Among 10 crystals that contain zinc, one with a band gap of 2.74 eV (tolerance 0.07 eV) is sought. Candidates are calculated one after the other with r2SCAN+D3(BJ) in GPAW 26.7.0. The crystal structures used here had been relaxed beforehand with PBE.

To guide the choice, the table below gives the known mean atomic mass of every candidate.

\begin{tabular}{lrr}
\hline
candidate & structure & mean atomic mass (u) \\
\hline
ZnGeO3 & R-3 & 37.20 \\
Zn2TeSe & P3m1 & 84.33 \\
ZnSiCl6 & R-3 & 38.27 \\
ZnGaInTe4 & I-4 & 108.62 \\
MgZn2CdO4 & Pm & 41.43 \\
ZnSiN2 & Pna2\_1 & 30.37 \\
ZnSnCl6 & R-3 & 49.60 \\
ZnCu & CsCl type & 64.46 \\
ZnO & P4\_2/mnm & 40.69 \\
MgZn2CdO4 & P3m1 & 41.43 \\
\hline
\end{tabular}

For crystals that contain zinc, previous results indicate that the band gap is mostly smaller where the mean atomic mass is higher. This trend is used to choose candidates.

The search begins with ZnSnCl6. Its calculated band gap is 2.16 eV.

To bring the value up, we go to a lower mean atomic mass. The candidate ZnSiCl6, at 38.27 u, gives 2.68 eV.

This crystal is the one sought, and the search ends with two runs in total.